### How the pressure can bring LaNbSe4 (P-4m2) to a wanted lattice parameter a

At which pressure does the lattice parameter a of LaNbSe4 (P-4m2) come to 4.5610 Å, within 0.0050 Å? This question is answered here with PBEsol calculations in GPAW 26.7.0. Only the settings 0, 1.5, 3 and 4.5 GPa were available for the runs.

I started with a run at 0 GPa, which gives 4.5993 Å. It is known that pressure usually shortens the lattice parameters. As the current value was too high, this pointed towards 1.5 GPa, and that run returned 4.5718 Å. Since the last change moved the value the right way but not far enough, I went further to 3 GPa, where the result is 4.5463 Å. Neither 1.5 GPa nor 3 GPa meets the tolerance, although the target of 4.5610 Å lies between their results and the two settings are neighbours. The closest result is 4.5718 Å, from 1.5 GPa. Drawing a straight line between both results gives about 2.1 GPa for the target.